Screening crystals that contain tungsten for a target formation energy

Out of 12 crystals that contain tungsten, I want one whose formation energy comes to -0.805 eV/atom within 0.050 eV/atom. The calculations use PBE in GPAW, and I do them for one candidate at a time. Earlier calculations give the mean nearest-neighbour distance for each candidate, as follows.

| candidate | mean nearest-neighbour distance (Å) |
|---|---|
| TiWSe5 (I4mm) | 2.3975 |
| FeCoW4B4 (C2/m) | 2.1024 |
| TaW (Cmmm) | 2.7903 |
| TaW3 (P2/m) | 2.7714 |
| TiWSnTe6 (Cm) | 2.7855 |
| Zr3CoRuWSi3 (Pm) | 2.5509 |
| TiWN2 (P-6m2) | 2.1577 |
| Hf2TiWO8 (C2/m) | 2.0170 |
| NbWC2 (R-3m) | 2.2021 |
| CuW (P4/mmm) | 2.6449 |
| PtWSi (Cmcm) | 2.5783 |
| HfWSi (half-Heusler) | 2.6865 |

Among crystals that contain tungsten, a larger mean nearest-neighbour distance has mostly gone with a higher formation energy in earlier results, so I chose the next candidate on that basis. The first calculation, for TaW3, gives a formation energy of -0.071 eV/atom. That is too high, so the next candidate should have a smaller mean nearest-neighbour distance. I chose Zr3CoRuWSi3, whose mean nearest-neighbour distance is 2.5509 Å. It gives -0.789 eV/atom. That matches the target of -0.805 eV/atom, and the search ends after two runs.